Screening crystals that contain aluminium by density

We look among 14 crystals that contain aluminium for one whose density is 4.2 g/cm³, to within 0.2 g/cm³. Each candidate is calculated separately with revPBE+D3(BJ) in VASP.

Known beforehand, the mean atomic mass of the candidates:

<table>
<tr><th>candidate</th><th>mean atomic mass (u)</th></tr>
<tr><td>AlAs (zinc blende)</td><td>51.0</td></tr>
<tr><td>Al2O3 (R-3)</td><td>20.4</td></tr>
<tr><td>AlSn (WC type)</td><td>72.8</td></tr>
<tr><td>AlN (wurtzite)</td><td>20.5</td></tr>
<tr><td>AlFe (CsCl type)</td><td>41.4</td></tr>
<tr><td>AlN (zinc blende)</td><td>20.5</td></tr>
<tr><td>AlNi3 (Cu3Au type)</td><td>50.8</td></tr>
<tr><td>AlC3 (Cu3Au type)</td><td>15.8</td></tr>
<tr><td>AlRu (CsCl type)</td><td>64.0</td></tr>
<tr><td>TiAl3 (I4/mmm)</td><td>32.2</td></tr>
<tr><td>TiAl (CsCl type)</td><td>37.4</td></tr>
<tr><td>ScAl3 (Cu3Au type)</td><td>31.5</td></tr>
<tr><td>Al2O3 (P-6m2)</td><td>20.4</td></tr>
<tr><td>AlN (rock salt)</td><td>20.5</td></tr>
</table>

For crystals that contain aluminium, earlier results point one way: a higher mean atomic mass mostly comes with a higher density. The choice of candidate follows this. Starting with AlN (zinc blende), we get a density of 3.3 g/cm³. Below target. Next is ScAl3, with a higher mean atomic mass of 31.5 u. Result: 3.2 g/cm³. The rule of thumb fails for ScAl3: its result moves away from the target. The mean atomic mass is not the whole story, and we keep going. Since that is too low, we pick a crystal with a higher mean atomic mass, namely TiAl at 37.4 u. It gives 4.1 g/cm³. This is the crystal that was sought, with a value matching 4.2 g/cm³.